Goal: find the biaxial strain in the (001) plane at which the mean nearest-neighbour distance of HfSiC2 (P-4m2) reaches 2.006 Å, within 0.001 Å. We run r2SCAN calculations in GPAW. The only settings we can calculate are -0.75, 0, +0.75 and +1.5 %.

First run at 0 %: 2.000 Å. The value so far is too low. Since stretching a crystal usually moves its atoms apart, the next run moves to +1.5 %, which gives 2.012 Å. A straight line through the last two runs reaches the target at about +0.75 %. The nearest available setting is +0.75 %, and it gives 2.006 Å. The result falls within the tolerance, and the search ends.